Target: a minimum direct gap of 2.55 eV for Ta2SbAsO8 (P1), within 0.01 eV. Setting varied: biaxial strain in the (001) plane. Each run is calculated with PBEsol in SIESTA 5.4.2. Only the settings -1.5, -0.75, 0, +0.75 and +1.5 % are supported for runs.

Starting at 0 %, the run returns 2.53 eV. Too low, but a single run cannot show which way to move. The second run, at −1.5 %, yields 2.48 eV.

The linear estimate from the last two runs is about +0.60 %. The run at +0.75 %, the closest available setting, gives 2.55 eV. This is within the tolerance of the target, and the search ends after three runs.